## Searching over share of Hf replaced by Nb for a target shear modulus in HfB2 (P6/mmm)

Using PET-OMAD-S in UPET, I searched for the share of Hf replaced by Nb that brings the shear modulus of HfB2 (P6/mmm) to 205.23 GPa, within 1.00 GPa. Runs can be done at 0, 25, 50, 75 and 100 % and at no other setting.

I started at 100 %, which gave 184.14 GPa. The first run, made at the limit of the available settings, produced a value that was too low. All remaining candidates therefore lay on one side of it, and of these I took 50 %, which gave 201.74 GPa. The direction was right, but the step was too short, so the next run was at 25 %. It gave 204.78 GPa. Since this lies within the tolerance, no further runs were needed. The search took three runs in total.